One of 14 crystals of space group P4/mmm that contain palladium is to be found whose maximum atomic spin moment is 3.28 μB, to within 0.07 μB. PBE calculations in GPAW 26.7.0 treat one candidate at a time.

The density of states near the Fermi level of each candidate is known from earlier calculations and listed below.

| candidate | DOS within 0.2 eV of the Fermi level (states/eV per atom) |
|---|---|
| MnFe2Pd3 | 0.7 |
| CoNi2Pd | 1.2 |
| Mn2CoPd | 0.5 |
| Fe3Co2Pd | 0.7 |
| FePd | 0.7 |
| Mn2PdPt | 0.5 |
| InFePd6 | 0.7 |
| Fe3Pd2Pt | 0.7 |
| FeAgPd6 | 1.0 |
| Mn2PdRh | 0.6 |
| Fe2PdRu | 1.1 |
| Fe2PdRh | 1.1 |
| NiAu2Pd | 1.2 |
| Fe2PdIr | 1.1 |

The choice uses a trend from earlier results for crystals of space group P4/mmm that contain palladium: where the density of states near the Fermi level is higher, the maximum atomic spin moment is mostly smaller.

1. Mn2CoPd is calculated first and gives 3.43 μB.
2. The result is above the target. A higher density of states near the Fermi level is needed, so Mn2PdRh (0.6 states/eV per atom) comes next and gives 3.71 μB.
3. Against the rule of thumb, the result for Mn2PdRh lies further from the target. Density of states near the Fermi level alone does not decide the outcome, and the search goes on. Since the value is too high, the next candidate has a higher density of states near the Fermi level: MnFe2Pd3, with 0.7 states/eV per atom. Result: 3.67 μB.
4. Since the value is too high, the next candidate has a higher density of states near the Fermi level: FeAgPd6, with 1.0 states/eV per atom. Result: 3.24 μB.

That is the crystal we were looking for, found after four runs.